**Finding the biaxial strain in the (010) plane that gives Si4Sn (Cm) the in-plane stress we want**

You wanted to know at which biaxial strain in the (010) plane Si4Sn (Cm) has an in-plane stress of 0.820 GPa, to within 0.200 GPa. I ran GFN1-xTB in tblite 0.8.0 at several settings to find out. For the setting itself, the options are limited to -1, -0.5, +0.5 and +1 %.

At -0.5 %, the first result was -0.767 GPa.

With the current value too low, and given that more stretching needs more tensile stress, the sensible next step was +1 %. It produced 1.535 GPa.

A linear estimate from the last two runs gives about +0.53 %. Running at +0.5 %, the nearest setting available, gave 0.778 GPa.

This lands close enough to the target of 0.820 GPa, and the search ended after three runs.